This section determines the share of Se replaced by S at which WSe2 (single layer) attains a mean nearest-neighbour distance of 2.4667 Å, within 0.0070 Å, using PET-MAD-S 1.6 calculations carried out in UPET 0.3.1. Calculations are available at 0, 25, 50, 75 and 100 % and at no other settings.

Starting at 25 % gives a value of 2.5137 Å. This is too high. Since a single run does not show in which direction to move, a second run is made at 75 %. It gives 2.4362 Å. Drawing a straight line through the two latest points, one expects the target at roughly 55 %. At 50 %, the nearest setting available, the calculation gives 2.4641 Å. Since this falls within the tolerance, the search is complete.